Calculations with r2SCAN in the unnamed plane-wave code were used to determine the biaxial strain in the (0001) plane at which Al2CuAg (P-6m2) attains a Fermi velocity of 9.231 ×10⁵ m/s, within 0.020 ×10⁵ m/s. Within this study, runs can be made at -1.5, -1, -0.5 and 0 % and at no other setting.

Starting from -1.5 %, we obtain 9.430 ×10⁵ m/s.

-0.5 % was tried next, because the first run, made at the end of the range of settings, gave a value that was too high and left candidates on one side only. It gave 9.228 ×10⁵ m/s. No further settings were tried, as this value falls within the tolerance. The search thus required two runs.